We look for a crystal with a formation energy of -0.7911 eV/atom, give or take 0.0600 eV/atom, among 8 crystals of space group Pnma. The formation energy is computed for one candidate after another, with PET-OMat-S in UPET 0.3.1. We already have the mean nearest-neighbour distance for all candidates from earlier calculations. Here they are:

```
candidate  mean nearest-neighbour distance (Å)
TiRuSi                                  2.4973
CsSrBr3                                 3.1853
CsSnBr3                                 3.0925
Pt2Ge                                   2.4795
Cr3C                                    2.0474
Mo3C                                    2.2095
W3C                                     2.2115
CoP                                     2.2051
```

Past results for crystals of space group Pnma point the way: a larger mean nearest-neighbour distance has mostly come with a lower formation energy, and the choice follows from that. First up is CsSnBr3, with a formation energy of -1.3709 eV/atom. Below the target. TiRuSi has a smaller mean nearest-neighbour distance, 2.4973 Å, and gives -0.8121 eV/atom. We have our answer: TiRuSi, with -0.8121 eV/atom. That took two runs.